We sought, among 10 crystals of space group Pm-3m, a crystal with a density of 2.89 g/cm³ to within 0.20 g/cm³. Candidates were calculated one after another with LDA using GPAW. The known values of the mean atomic mass for the candidates are given in the following table.

```
candidate  mean atomic mass (u)
CaZn3O4                      38
Lu4O                        143
HfNb3CN3                     64
Sc3SnB                       53
Si                           28
Sr3BiN                       97
SrCd3O4                      61
Y4PS3                        60
Zr3HfCN3                     63
LaLu3B                      135
```

Among crystals of space group Pm-3m, a higher mean atomic mass has mostly been found together with a higher density in earlier results, and the selection of candidates was guided accordingly.

The first candidate, Lu4O, gives a density of 11.80 g/cm³. Since the result is too high, CaZn3O4, whose mean atomic mass is lower at 38 u, was calculated next, giving 6.06 g/cm³. With the value above the target, the search moved to Si, a crystal with a lower mean atomic mass (28 u), which gives 2.97 g/cm³. The result lies within the tolerance, and this crystal is therefore the one sought.